### Picking one of the crystals of space group P-3m1 by its longitudinal speed of sound

We go through 16 crystals of space group P-3m1 one at a time, computing the longitudinal speed of sound with PET-MAD-S 1.6 in UPET 0.3.1, until one lands within 0.10 km/s of 6.73 km/s. Known beforehand for all candidates, the mean atomic mass is:

<table>
<tr><th>candidate</th><th>mean atomic mass (u)</th></tr>
<tr><td>K3Mg2CdF9</td><td>29.95</td></tr>
<tr><td>Ge2PbSe3</td><td>98.23</td></tr>
<tr><td>Al2GaInSe6</td><td>71.23</td></tr>
<tr><td>InCu2Au</td><td>109.72</td></tr>
<tr><td>Ge2PbS3</td><td>74.77</td></tr>
<tr><td>Hf2TiC3</td><td>73.48</td></tr>
<tr><td>Mg2PbSe3</td><td>82.12</td></tr>
<tr><td>Zr2MoN3</td><td>53.40</td></tr>
<tr><td>Ba3HfSn2O9</td><td>64.79</td></tr>
<tr><td>Ge3TeS2</td><td>68.27</td></tr>
<tr><td>Ge2PbTe3</td><td>122.54</td></tr>
<tr><td>Hf3TiAl2C2</td><td>82.67</td></tr>
<tr><td>La3CdHg2</td><td>155.05</td></tr>
<tr><td>Lu2InN3</td><td>84.46</td></tr>
<tr><td>Mg3Se2S</td><td>43.82</td></tr>
<tr><td>Ag2AuSn</td><td>132.85</td></tr>
</table>

The choice follows a trend from earlier results: in crystals of space group P-3m1, the mean atomic mass and longitudinal speed of sound mostly move in opposite directions, so a higher mean atomic mass points to a lower longitudinal speed of sound.

La3CdHg2 goes first, with a longitudinal speed of sound of 2.72 km/s. Too low. We pick Zr2MoN3 with a lower mean atomic mass of 53.40 u and obtain 6.75 km/s. That matches 6.73 km/s, and the search ends with this crystal after two runs.